The aim here is a Young's modulus of 66.4 GPa for SrTe (rock salt), to within 0.9 GPa, by adjusting the share of Te replaced by Se. Each trial is a calculation with PBEsol in VASP 6.6.1. Only the following settings can be computed: 0, 25, 50, 75 and 100 %.

We begin at 0 %, which gives 54.3 GPa. The first run already used a setting at one end of the available range, and its result came out too low. That leaves only settings on one side to try, so the next run uses 50 %. It gives 61.5 GPa. The last two points, joined by a straight line, suggest about 84 %. So the next run is at 75 %, the nearest setting, with a result of 66.3 GPa. This is close enough to the target of 66.4 GPa, so the search stops after three runs.